Finding the strain along [0001] under uniaxial stress that gives CaMo6S8 (R-3) a desired mean nearest-neighbour distance

Calculations with PET-OMat-S in UPET are used to determine the strain along [0001] under uniaxial stress at which CaMo6S8 (R-3) reaches a mean nearest-neighbour distance of 2.4468 Å, allowing a deviation of 0.0007 Å. Calculations are available only at -1.6, -0.8, 0, +0.8 and +1.6 %, so the answer can be given only in terms of these settings.

Starting at +0.8 %, the first run returns 2.4447 Å. The value obtained so far is too low, and since stretching a crystal usually moves its atoms apart, the next run was placed at +1.6 %, which gave 2.4483 Å. The search ends without a setting that meets the tolerance. The target of 2.4468 Å lies between the results at the neighbouring settings +0.8 % and +1.6 %, yet neither comes close enough, the nearer being +1.6 % with 2.4483 Å. A straight line between the two results would reach the target at about +1.27 %.